Among 10 crystals that contain lead, the aim is to find one whose elastic constant C11 is 153 GPa, within 10 GPa. Each candidate is calculated in turn with MACE-MPA-0+D3(BJ) using MACE 0.3.16.

The candidates and their formation energy, as found in earlier calculations, are as follows.

| candidate | structure | formation energy (eV/atom) |
|---|---|---|
| GePbAsP | R3m | 0.141 |
| TiSnPb2O6 | P4mm | -2.071 |
| Sr2ZrPbO6 | P4/mmm | -2.646 |
| CsRbPb2Br6 | P4/mmm | -1.520 |
| CaTi3Pb2O9 | P4mm | -2.786 |
| Ba2ZrPbO6 | Fm-3m | -2.712 |
| HfAl2PbO6 | P4/mmm | -2.722 |
| TiPbBi2O6 | R3 | -1.896 |
| Si5PbN8 | R-3m | -0.603 |
| SiPbN2 | P3m1 | -0.273 |

Earlier results for crystals that contain lead show that those with a higher formation energy mostly have a lower elastic constant C11. This guides the choice of the next candidate.

The search starts with Ba2ZrPbO6, whose elastic constant C11 comes out as 244 GPa.

That is too high, so a crystal with a higher formation energy comes next: TiSnPb2O6, whose formation energy is -2.071 eV/atom. It gives 245 GPa.

This step, to TiSnPb2O6, went against the rule of thumb and away from the target. The formation energy is therefore not everything, and the search continues. Since the value is too high, the search turns to a higher formation energy, choosing CsRbPb2Br6 (-1.520 eV/atom). It gives 49 GPa.

On a straight line through the two latest results, the target corresponds to a formation energy near -1.812 eV/atom. Next is TiPbBi2O6, the closest of those left at -1.896 eV/atom. It gives 147 GPa.

TiPbBi2O6 meets the target with 147 GPa. The search took four runs.